So for ScAl2GaO6 (R3), we're looking for the biaxial strain in the (0001) plane where the minimum direct gap comes out at 4.989 eV, within 0.020 eV. The runs are AM05, done in VASP. The geometries here were relaxed with PBEsol first. These calculations used them as they were. The choices are -2.25, -1.5, -0.75 and 0 %. Those are the only settings we can run.

First run: 0 %. Result: 4.838 eV.
Too low at the extreme setting. So we can drop that end and look only the other way. -0.75 % is next. The result is 4.978 eV.
That is inside the tolerance. We end the search after two runs.